For Si2GeO6 (C2), the question is which biaxial strain in the (001) plane yields a band gap of 5.48 eV within 0.01 eV. Calculations with r2SCAN, carried out in VASP, provide the answer. Calculations are available only at the following settings: 0, +0.8, +1.6 and +2.4 %.

The first run, at 0 %, gives 5.51 eV. A value that is too high at the very end of the range leaves only one direction open. The search accordingly moves to +0.8 %, where the result is 5.48 eV. With the result now inside the tolerance, the search ends. It required two runs in all.